**Finding the strain along [1-100] under uniaxial stress at which AlBN2 (P3m1) reaches a given band gap**

At what strain along [1-100] under uniaxial stress does the band gap of AlBN2 (P3m1) reach 3.84 eV, within 0.01 eV? To be settled by PBEsol calculations in VASP 6.6.1. Calculations are limited to the settings -2.25, -1.5, -0.75 and 0 %.

First run at 0 %: 4.04 eV. An end setting was used first and its value is too high. Only one side is left to search, and −0.75 % comes next, with 3.98 eV.

A straight line through the last two runs reaches the target at about −2.50 %. Nearest available setting is −2.25 %, which gives 3.85 eV. That meets the target of 3.84 eV within tolerance. No further runs needed.

Summary of the runs above, earliest first.

```
strain (%)  band gap (eV)
0                    4.04
−0.75                3.98
−2.25                3.85
```